Finding the biaxial strain in the (0001) plane at which GaCuO2 (P6_3/mmc) reaches the wanted minimum direct gap

The task is to find the biaxial strain in the (0001) plane giving GaCuO2 (P6_3/mmc) a minimum direct gap of 1.39 eV, to within 0.01 eV. Runs are done with PBE in VASP 6.6.1. The available settings are limited to -1, 0, +1 and +2 %.

Starting at 0 % gives 1.45 eV.

Too high. One point gives no direction, so the second run is at +1 %, giving 1.39 eV.

That lies within tolerance of the target of 1.39 eV. The search ends after two runs.